**Selection of crystals of three elements with a given minimum direct gap**

This section looks for a minimum direct gap of 2.264 eV, to within 0.060 eV, among 11 crystals of three elements. The minimum direct gap of each candidate is computed separately with HSE06@PBE in GPAW 26.7.0. The structures used here had been relaxed with r2SCAN+rVV10 in a previous step.

The following table lists the mean atomic mass of each candidate, which is already available.

```json
[
  {"candidate": "SnPbO2", "structure": "Pmma", "mean atomic mass (u)": 89.48},
  {"candidate": "WMoTe4", "structure": "P-6m2", "mean atomic mass (u)": 131.70},
  {"candidate": "IrTe6Br3", "structure": "R-3c", "mean atomic mass (u)": 119.75},
  {"candidate": "GaInN2", "structure": "P-62m", "mean atomic mass (u)": 53.14},
  {"candidate": "Ge2OF2", "structure": "C2/m", "mean atomic mass (u)": 39.85},
  {"candidate": "ReNCl4", "structure": "I4", "mean atomic mass (u)": 57.00},
  {"candidate": "Ge2TeSe", "structure": "Pmc2_1", "mean atomic mass (u)": 87.96},
  {"candidate": "SnPS3", "structure": "R-3", "mean atomic mass (u)": 49.17},
  {"candidate": "Ge2Sb2Se5", "structure": "P-3m1", "mean atomic mass (u)": 87.07},
  {"candidate": "InBN2", "structure": "Pmm2", "mean atomic mass (u)": 38.41},
  {"candidate": "Ge2Bi2Se5", "structure": "P-3m1", "mean atomic mass (u)": 106.45}
]
```

For crystals of three elements, earlier results indicate that the minimum direct gap is mostly smaller where the mean atomic mass is higher. The choice of candidates follows this.

1. We start with Ge2Bi2Se5, which gives 0.773 eV.
2. This is too low, so a crystal with a lower mean atomic mass is next: ReNCl4, with a mean atomic mass of 57.00 u. It gives 2.269 eV.

This crystal meets the target of 2.264 eV within the tolerance, and the search stops.